**Matching a required mean nearest-neighbour distance within crystals of space group P3m1 that contain selenium**

The search covers 10 crystals of space group P3m1 that contain selenium, and ends when a candidate with a mean nearest-neighbour distance of 3.0734 Å, within 0.0300 Å, is found. Each AM05 calculation is done in VASP 6.6.1.

The mean atomic mass of each candidate is already known and is listed below.

```
candidate   mean atomic mass (u)
Ge3TeSeS                      76
Sn2PbTe2Se                   130
Sn3TeSeS                      99
Zn6TeSeS4                     61
Zn2SeS                        60
MgCuSe2                       61
MgHgSe2                       96
Cd6TeSeS4                     84
Zn3Se2S                       64
Pb3TeSeS                     143
```

Candidates are picked using a trend seen in earlier results for crystals of space group P3m1 that contain selenium, where a higher mean atomic mass mostly goes with a larger mean nearest-neighbour distance. Zn3Se2S is tried first and gives 2.3844 Å. Too low, so Pb3TeSeS is chosen next for its higher mean atomic mass of 143 u. Its result is 3.0468 Å. This is the crystal being sought, so the search ends here.